The question here is at which biaxial strain in its plane the ionisation energy of MnBi2Te4 (single layer) reaches 4.69 eV, within 0.01 eV. Calculations with PBEsol in VASP are used to answer it. Calculations are available only at the following settings: -0.8, 0, +0.8 and +1.6 %.

The first run, at -0.8 %, gives 4.62 eV. The opening run was placed at the edge of the range of settings. Its result fell short of the target, which leaves only the settings on one side to explore. Moving to +0.8 % gives 4.76 eV. Drawing a straight line through the two most recent results, the target lies at roughly 0.00 %. At the nearest setting, 0 %, the result is 4.69 eV. With that, the target is met within the tolerance, and the search ends.